The goal was to find, among 15 crystals of three elements, a crystal with an effective hole mass of 1.3 mₑ, give or take 0.1 mₑ. Candidates were calculated one by one with RPBE in SIESTA 5.4.2. Before these calculations, the crystal structures had been relaxed with PBEsol. Below are the candidates together with their band gap, as found in earlier calculations.

| candidate | band gap (eV) |
|---|---|
| Al3As2P (I-4m2) | 1.55 |
| Cd3Te2S (Imm2) | 0.88 |
| Zr3Hf2O10 (R-3m) | 3.47 |
| Si3GeO8 (C2) | 4.85 |
| NaCrO2 (C2/m) | 1.79 |
| Si4PbC5 (P3m1) | 0.50 |
| HfSi3O8 (P3) | 5.57 |
| HfSiO4 (I4_1/amd) | 5.41 |
| Si3CO8 (P3m1) | 5.07 |
| Cd3Se2S (Imm2) | 1.05 |
| Sc2AlN3 (C2/c) | 0.55 |
| Ga5SbP4 (I-4) | 1.51 |
| SnSiO4 (C222_1) | 3.14 |
| CrAuO2 (C2/m) | 0.79 |
| ScNbO4 (P-4m2) | 1.84 |

The choice of candidates drew on a pattern seen earlier in crystals of three elements: where the band gap was larger, the effective hole mass was mostly larger as well.

HfSiO4 was calculated first. Its effective hole mass came to 2.3 mₑ.

With the result too high, the next pick was SnSiO4, whose band gap was smaller at 3.14 eV. It gave 3.5 mₑ.

The value for SnSiO4 ended up further from the target, so the band gap evidently did not settle everything. The search proceeded. Since the value was above the target, Si4PbC5 was tried next, with a smaller band gap of 0.50 eV. The result was 0.6 mₑ.

Joining the last two results with a straight line suggested a band gap near 1.14 eV. Cd3Se2S, at 1.05 eV, was the nearest remaining choice and gave 0.2 mₑ.

The result for Cd3Se2S moved away from the target, against the rule of thumb, so the band gap was not all that counted. The search went on. Since the value was below the target, ScNbO4 was tried next, with a larger band gap of 1.84 eV. The result was 1.3 mₑ.

With that result, the search had found its crystal after five runs.